# Finding the biaxial strain in the (100) plane that gives ReSb4 (P-1) a set volume per atom

This section looks at the volume per atom of ReSb4 (P-1). We look for the biaxial strain in the (100) plane where it equals 26.705 Å³, within 0.040 Å³. All runs use PET-OMat-S in UPET. Only the following settings are possible for the runs: -1, -0.5, 0, +0.5 and +1 %.

We start at 0 %. The result is 27.072 Å³.

The result was too high, so the setting had to change. From physics, stretching a crystal usually gives it more volume. This points to -1 %, which gave 26.682 Å³.

This result is within the tolerance. The search took two runs in total.